Among 13 films that contain aluminium, we want one whose electron affinity is 4.306 eV, within 0.060 eV. The electron affinity is calculated for each candidate in turn, with PBEsol in Quantum ESPRESSO 7.5.

Here is the band gap of each candidate, taken from earlier calculations:

```
candidate,crystal structure,film,band gap (eV)
AlGa3In2N6(10-10),P31m,9.9 Å,1.22
Al3Ga2Sb4As(11-20),R3m,4.3 Å,1.31
GaAlP2(11-20),P3m1,9.6 Å,1.57
Al2B3N5(100),C2,6.3 Å,3.25
Al2GaAs2P(11-20),P3m1,7.9 Å,1.05
Al2O3(11-20),R3m,7.5 Å,3.21
AlAgO2(11-20),P6_3/mmc,5.8 Å,1.55
SrAl2InSb(11-20),P3m1,4.5 Å,0.54
AlB3N4(11-20),P3m1,6.7 Å,2.28
AlGa2P2N(11-20),P3m1,5.5 Å,0.55
Sc3AlInN5(010),Imm2,4.5 Å,1.12
AlGa2AsP2(010),Imm2,7.8 Å,1.04
Al6SbAs3P2(10-10),P31m,18.1 Å,1.38
```

Earlier work on films that contain aluminium gives a useful rule of thumb: larger band gap, mostly smaller electron affinity. That is what steers the next pick.

The first candidate is Al3Ga2Sb4As(11-20), and its electron affinity comes out at 3.799 eV. Below target, so on to AlGa2P2N(11-20), where the band gap is smaller (0.55 eV). It gives 4.762 eV. The straight line through the two most recent results hits the target at about 0.91 eV in band gap. Nearest remaining is AlGa2AsP2(010), at 1.04 eV, giving 4.283 eV. So this is the one, and the search ends here.